Calculations with PW91 in SIESTA 5.4.2 determine at which biaxial strain in its plane the band gap of CdF2 (single layer) reaches 3.89 eV, to within 0.01 eV. Calculations are available only at 0, +1, +2 and +3 %.

The first run, at 0 %, gives 3.92 eV. Starting from an end of the range gave a value that was too high. All remaining settings lie on one side, and +1 % is next. The result is 3.88 eV. That result meets the target of 3.89 eV within the tolerance. The search stops after two runs.